The following question is considered: at which strain along [11-20] under uniaxial stress is a volume per atom of 24.76 Å³ obtained for TiMoTe3Se (P3m1), within 0.02 Å³? It is answered by calculations with rev-vdW-DF2 in Quantum ESPRESSO 7.5. The settings open to calculation are restricted to -4.5, -3, -1.5 and 0 %.

A value of 24.98 Å³ results from the first run, at 0 %. The value obtained so far is too high. Since stretching a crystal usually gives it more volume, the next run is made at -1.5 %, which gives 24.89 Å³.

From a straight line through the two most recent results, the target is expected at about -3.7 %. At -3 %, the closest setting available, 24.75 Å³ is obtained. With this result the target of 24.76 Å³ is reached within the tolerance, and the search is ended.